Target: a density of 5.892 g/cm³ for CuSe (Cmcm), within 0.005 g/cm³. Parameter: strain along [001] under uniaxial stress. Method: PET-MAD-S 1.6 in UPET 0.3.1. Calculations are available only at the following settings: 0, +0.75, +1.5 and +2.25 %.

The search starts at 0 %, with a result of 5.991 g/cm³. Given that the present value is too high and that stretching a crystal usually lowers its density, the appropriate next setting is +0.75 %. It gives 5.959 g/cm³. A linear estimate from the last two points puts the target near +2.32 %. The run at +2.25 %, the closest available setting, gives 5.894 g/cm³. At +2.25 %, the value of 5.894 g/cm³ meets the target. No further runs are needed.